Here I try to find, out of 10 films that contain lithium, one whose electron affinity is 1.374 eV within 0.100 eV. Each candidate is calculated separately with PBE in VASP. The band gap of each candidate is known from earlier calculations and is listed below.

```
candidate,crystal structure,film,band gap (eV)
LiPN2(110),I-42d,8.1 Å,2.9
LiP5(100),Pna2_1,5.3 Å,0.7
LiZnSb(10-10),P6_3mc,15.5 Å,0.3
Li3Sb(0001),P6_3/mmc,16.7 Å,0.7
LiHF2(11-20),R-3m,6.1 Å,7.5
LiBO2(110),I-42d,4.5 Å,5.0
LiTaO3(0001),R-3,9.7 Å,4.5
LiGeBO4(100),I-4,11.4 Å,3.4
Li3As(110),Fm-3m,15.2 Å,1.1
Cs2LiCl3(110),Cmcm,8.4 Å,4.3
```

For films that contain lithium, a larger band gap has mostly gone with a smaller electron affinity in earlier results, and this guided my choice.

1. My first calculation is for Li3Sb(0001) and gives 2.369 eV.
2. That is too high, so I take a crystal with a larger band gap next: LiGeBO4(100), with 3.4 eV. It gives 3.802 eV.
3. Contrary to the rule of thumb, LiGeBO4(100) took the value further from the target. The band gap clearly does not decide everything, and I go on. Since the value is above the target, I choose LiHF2(11-20), whose band gap is larger at 7.5 eV. Its result is 1.357 eV.

So this crystal is the one I was looking for, found after three runs.